The question is at which biaxial strain in the (110) plane the mean nearest-neighbour distance of PbS (rock salt) reaches 2.934 Å, within 0.001 Å. I answered it with calculations using PBEsol in Quantum ESPRESSO 7.5. Keep in mind that calculations could only be done for -0.5, 0, +0.5 and +1 %.

At 0 %, the first calculation comes out at 2.949 Å. The value so far is too high. Since stretching a crystal usually moves its atoms apart, the next setting to try is -0.5 %, which gave 2.934 Å. With that, the target is met within tolerance and no further runs are needed.